This section looks for a crystal among 12 crystals of space group P-6m2 whose density is 6.30 g/cm³, within 0.20 g/cm³. Candidates are calculated one after another with PBE in VASP 6.6.1.

Known values of mean atomic mass for all candidates are listed here.

| candidate | mean atomic mass (u) |
|---|---|
| TiV2CN2 | 31.6 |
| Zn3InAs2P | 70.3 |
| LuCo4Ni | 78.2 |
| Ru4WMo3 | 109.5 |
| Be2InN2Cl | 32.7 |
| Al3Cu3Ag2 | 60.9 |
| MgAg4Ge | 88.1 |
| Sc2AlSb3 | 80.4 |
| Zr2NbN3 | 52.9 |
| Tl3BrF2 | 121.8 |
| Mg3BiAs2P | 66.1 |
| LuBe2N2Cl | 42.7 |

Earlier results for crystals of space group P-6m2 show that those with a higher mean atomic mass mostly have a higher density. This guides the choice of candidates.

1. The search begins with Ru4WMo3, which gives 12.26 g/cm³.
2. With the result too high, Be2InN2Cl follows, having a lower mean atomic mass of 32.7 u. It gives 4.78 g/cm³.
3. By a linear estimate from the last two results, the target corresponds to a mean atomic mass of about 48.3 u. Among those left, Zr2NbN3 is nearest with 52.9 u. It gives 7.39 g/cm³.
4. A straight line through the last two results puts the target at a mean atomic mass of about 44.5 u. Of the remaining candidates, LuBe2N2Cl comes nearest (42.7 u), and it gives 6.17 g/cm³.

Here the search is complete. This is the crystal that matches 6.30 g/cm³.